The aim is to find the biaxial strain in the (001) plane that gives CoRh2O4 (spinel) a density of 7.16 g/cm³, to within 0.01 g/cm³. Runs with r2SCAN in VASP settle the question. Runs are available only at the following settings: -2, -1, 0, +1 and +2 %.

The search starts at 0 %, which gives 7.10 g/cm³. Going to −2 % is the natural next step, because the value is too low and stretching a crystal usually lowers its density. The run at −2 % gives 7.22 g/cm³. A straight line through the last two runs reaches the target at about −1.0 %. The nearest available setting is −1 %, which gives 7.16 g/cm³. That is within the tolerance of the target, so the search ends after three runs in total.